The task is to find, among 8 crystals with the zinc-blende structure that contain nitrogen, a crystal whose Young's modulus is 52.02 GPa within 7.00 GPa. Each candidate is calculated in turn with PET-OMat-S, using UPET. Table: formation energy for each candidate, taken from earlier calculations.

| candidate | formation energy (eV/atom) |
|---|---|
| NiN | 0.3817 |
| InN | 0.0368 |
| FeN | −0.2103 |
| GaN | −0.5160 |
| TiN | −1.4861 |
| CoN | 0.0466 |
| AlN | −1.4466 |
| ScN | −1.6656 |

Earlier results for crystals with the zinc-blende structure that contain nitrogen show that those with a higher formation energy mostly have a lower Young's modulus. This guides the choice of the next candidate.

The first candidate is GaN, with a Young's modulus of 261.95 GPa. Too high, so we move to a higher formation energy. For NiN, with 0.3817 eV/atom, the result is 53.29 GPa. Its value matches the target of 52.02 GPa within the tolerance, so this is the crystal we were looking for.